This entry finds the biaxial strain in the (001) plane at which the in-plane stress of Zr2Al3Ga3 (I-4m2) reaches 2.0 GPa, within 0.4 GPa. Calculations with PBEsol in VASP supply each value. Runs are possible at -1.6, -0.8, +0.8 and +1.6 % only.

Starting at −0.8 %, the calculation gives −2.1 GPa.

So far the result is too low, and more stretching needs more tensile stress. The next run therefore uses +0.8 % and yields 1.9 GPa.

This lies within the tolerance, so the search stops here.